# Screening crystals that contain titanium by shear modulus

This search goes through 10 crystals that contain titanium to find one whose shear modulus is 138 GPa, within 3 GPa. Candidates are run one at a time with PET-OMat-S in UPET 0.3.1. Earlier calculations have already provided the formation energy of these candidates. They are listed here.

```
candidate            formation energy (eV/atom)
Ti3Al3Ru2 (Pmm2)                        -0.4853
Zr2TiN3 (Immm)                          -1.7590
Ti2Si3C5 (R3m)                          -0.1559
Zr2TiNiSi4 (Pm)                         -0.6200
ZrHf2TiN4 (Cm)                          -1.7916
TiTa2Nb2WN6 (P-6)                       -1.0483
HfTiNbN3 (Imm2)                         -1.5232
TiCo4Mo (F-43m)                         -0.1159
TiMoCN (P4/mmm)                         -0.6532
Hf5TiCr2N8 (I4/mmm)                     -1.4554
```

In earlier results for crystals that contain titanium, the shear modulus has mostly been lower where the formation energy is higher, so the formation energy serves as a guide for picking candidates.

For the first candidate, Zr2TiNiSi4, the calculation gives 55 GPa.

The target lies above this result, so the search continues with ZrHf2TiN4, which has a lower formation energy of -1.7916 eV/atom. It yields 137 GPa.

Its result is within the tolerance, so the search stops here with this crystal as the answer.